The aim was to find which of 9 crystals with the zinc-blende structure has a volume per atom of 27.8 Å³ to within 0.5 Å³. Candidates were calculated one after another with VASP at the SG4 level. The candidates are listed below together with their known mean atomic mass.

| candidate | mean atomic mass (u) |
|---|---|
| ZnTe | 96.49 |
| HgS | 116.33 |
| HgTe | 164.09 |
| HgSe | 139.78 |
| InAs | 94.87 |
| AlAs | 50.95 |
| InSb | 118.29 |
| GaAs | 72.32 |
| MgTe | 75.95 |

The choice of the next candidate was based on earlier results for crystals with the zinc-blende structure, according to which a higher mean atomic mass is mostly accompanied by a larger volume per atom.

The search was started with HgSe, giving 29.0 Å³. This result is too high, so a crystal with a lower mean atomic mass was chosen next: InSb, whose mean atomic mass is 118.29 u. It gave 34.6 Å³. The result for InSb moved away from the target, contrary to the rule of thumb, which indicates that the mean atomic mass is not the only factor. The search was nevertheless continued. Since the value exceeded the target, GaAs, with a lower mean atomic mass of 72.32 u, was calculated next, yielding 22.6 Å³. Fitting a straight line to the last two results pointed to a mean atomic mass of about 92.24 u. Next was InAs, with 94.87 u, the nearest available. Result: 28.1 Å³. With this value, the crystal sought was found, and no further candidates were examined.